### The maximum gap near the Fermi level of point defects in crystals that contain gallium: a search for a given value

Among 13 point defects in crystals that contain gallium, a crystal with a maximum gap near the Fermi level of 0.99 eV, within 0.06 eV, was sought. Candidates were calculated one after another with PBEsol in VASP 6.6.1. Earlier calculations had provided the distance to the site's neighbours for every candidate. These values are given in the following table.

```
candidate,crystal structure,defect,mean distance to neighbours (Å)
AgGaS2,I-42d,25% Zn,2.35
Sc2Ga2InN5,R3m,"Sn-doped, cell of 40 atoms",2.20
GaN,zinc blende,"Si-doped, cell of 32 atoms",1.79
ScGaN2,P-4m2,25% O,2.11
Al2GaInSb4,Cm,12.5% Te,2.82
Ga3As2P,Imm2,"N-doped, cell of 30 atoms",2.03
Al3GaSb3As,R3m,"Hg-doped, cell of 32 atoms",2.72
MgScGaO4,R3m,"Ag-doped, cell of 28 atoms",2.17
Ga3AlN4,Pm,"Si-doped, cell of 32 atoms",1.78
Al2GaInO6,P-3m1,"Sn-doped, cell of 40 atoms",2.03
Ga2O3,C2/m,5.56% N,1.93
AlGa3P4,P3m1,8.33% Si,2.29
AlGaAg2Se4,I-4,"Ge-doped, cell of 32 atoms",2.53
```

In selecting candidates, I relied on the trend found earlier for point defects in crystals that contain gallium: those with a larger distance to the site's neighbours mostly showed a smaller maximum gap near the Fermi level. First, Sn-doped Al2GaInO6 was calculated, with a result of 1.91 eV. The value exceeded the target, and AgGaS2 with 25% Zn, whose distance to the site's neighbours of 2.35 Å was larger, was calculated next. It gave 0.68 eV. From the last two results, a straight line suggested a distance to the site's neighbours of about 2.27 Å. Among those left, AlGa3P4 with 8.33% Si was nearest at 2.29 Å, and its result was 0.95 eV. The search therefore ended with this crystal, which came within the tolerance of the target.